The task is to find the biaxial strain in the (111) plane at which the mean nearest-neighbour distance of PbSe (rock salt) reaches 3.060 Å, to within 0.001 Å. Calculations with SCAN in VASP are used to answer it. Calculations can only be run at the following settings: -1.5, -1, -0.5 and 0 %.

The initial run was made at 0 % and gave 3.074 Å. The result stands too high, and stretching a crystal usually moves its atoms apart. On that basis -0.5 % is chosen next and gives 3.070 Å. Drawing a straight line through the two most recent results puts the target near -1.75 %. At -1.5 %, the closest available setting, the result is 3.060 Å. The value falls within tolerance, which concludes the search after three runs.

The runs described above are listed below in the order in which they were carried out.

| strain (%) | mean nearest-neighbour distance (Å) |
|---|---|
| 0 | 3.074 |
| -0.5 | 3.070 |
| -1.5 | 3.060 |